Calculations with MACE-MPA-0 in MACE were used to find the share of Sn replaced by Pb at which the mean nearest-neighbour distance of Si4Ge3Sn4C5 (Pm) is 2.112 Å, within 0.001 Å. The setting can only take the values 0, 25, 50, 75 and 100 %.

At 75 % the result is 2.100 Å. Too low. With a single point the direction is unknown, so a second run at 50 %: 2.091 Å. Since the last step went away from the target, a run at 100 % on the other side gives 2.112 Å. This meets the target within the tolerance. Total: three runs.

Below is the complete record of runs, in chronological order.

```
share replaced (%)  mean nearest-neighbour distance (Å)
75                                                2.100
50                                                2.091
100                                               2.112
```